The goal is a volume per atom of 9.723 Å³ for WMoN2 (P-3m1), within 0.010 Å³. The setting varied is the biaxial strain in the (0001) plane. Calculations use PBEsol in SIESTA 5.4.2. Calculations are restricted to the settings -1.5, -1, -0.5 and 0 %.

At 0 %, the first run gives 9.923 Å³.

The value so far is too high. Since stretching a crystal usually gives it more volume, the next setting is taken from the side this points to. That setting is -1 %. It gives 9.785 Å³.

A straight line through the last two runs reaches the target at about -1.45 %. The nearest available setting is -1.5 %. The run at -1.5 % gives 9.717 Å³.

This meets the tolerance. The workflow ends the search.